Adjusting biaxial strain in its plane to reach a target ionisation energy in PtSnSe4 (single layer)

Using rev-vdW-DF2 in VASP, runs on PtSnSe4 (single layer) are made at several values of biaxial strain in its plane until the ionisation energy comes to 5.73 eV, within 0.02 eV. Structural relaxation was carried out separately, with PBEsol, before the present calculations. The accessible settings are limited to -1.2, 0, +1.2 and +2.4 %, and the answer is therefore confined to these values.

A first calculation was made at 0 %. It gave 5.61 eV. As the value is too low and the direction is not yet known, a second point was calculated at +2.4 %. The result was 5.78 eV.

A linear estimate from the last two results places the target near +1.7 %. The run at +1.2 %, the closest setting available, gave 5.70 eV. No available setting gives a result within the tolerance. The two settings on either side of the target of 5.73 eV are +1.2 % and +2.4 %, and the closer of them is +1.2 %, which gave 5.70 eV. Linear interpolation between their results indicates a setting of about +1.7 %.